Which of the films that contain nickel has the surface energy I need

Which of these 9 films that contain nickel has a surface energy of 1.0 J/m², within 0.1 J/m²? I calculated the surface energy with PW91 in SIESTA, one candidate at a time. From earlier calculations I have the mean nearest-neighbour distance for every candidate:

```
candidate       crystal structure    film  mean nearest-neighbour distance (Å)
Co2NiIr(110)                 Pmmm   4.2 Å                                 2.46
Li2NiAuO4(100)              I-4m2   4.3 Å                                 1.95
Ni2CuIr(110)                 Pmmm   6.3 Å                                 2.52
Ni3Mo(100)                   Pmmn   6.4 Å                                 2.49
ZrNi(110)                    Cmcm   6.3 Å                                 2.57
Al3Ni2(0001)                P-3m1   9.8 Å                                 2.44
NiW(101)                   P4/mmm  10.8 Å                                 2.61
NiCu2(001)                 I4/mmm  15.8 Å                                 2.50
NiIrGe2(010)               P2_1/m   3.6 Å                                 2.39
```

For films that contain nickel, earlier results point to a pattern: a larger mean nearest-neighbour distance usually comes with a higher surface energy. That is what I went by here.

1. I started with ZrNi(110), which gives 2.1 J/m².
2. Since the result is above the target, I picked NiIrGe2(010), with a smaller mean nearest-neighbour distance of 2.39 Å. Its result is 1.2 J/m².
3. To bring the value down I chose Li2NiAuO4(100), with a smaller mean nearest-neighbour distance (1.95 Å). It gives 0.5 J/m².

After three runs, the search ends without a match. Going by the results so far and the rule I used to pick candidates, the crystal I am after should have a mean nearest-neighbour distance between 1.95 Å and 2.39 Å, but none of the untried candidates falls in that range. The closest I got was NiIrGe2(010), at 1.2 J/m².